For HfSiC2 (P6_3mc), the biaxial strain in the (0001) plane is sought at which the volume per atom equals 12.89 Å³ to within 0.02 Å³. The calculations employ SevenNet-0 and were run in SevenNet 0.13.0. Calculations can be carried out only at the following settings: -1.6, -0.8, 0, +0.8 and +1.6 %.

The initial run was made at 0 % and produced 12.81 Å³.
The value obtained so far is too low. Since stretching a crystal usually gives it more volume, the next run was made at +1.6 %, which gives 12.96 Å³.
A linear estimate from the last two results places the target at about +0.85 %. The run was made at +0.8 %, the closest setting available, and yielded 12.89 Å³.
This lies within the tolerance of the target, and the search is concluded after three runs.